To locate the biaxial strain in the (001) plane that brings the density of K2WO4 (C2/m) to 4.246 g/cm³ (tolerance 0.008 g/cm³), we carried out a series of PBEsol calculations with SIESTA. Calculations are available only at the following settings: -0.8, 0, +0.8 and +1.6 %.

The search started at 0 % with a result of 4.347 g/cm³. It is known that stretching a crystal usually lowers its density. As the value so far was too high, the search moved to +1.6 %, where the result was 4.245 g/cm³. The tolerance is thus satisfied, and the search terminates after two runs.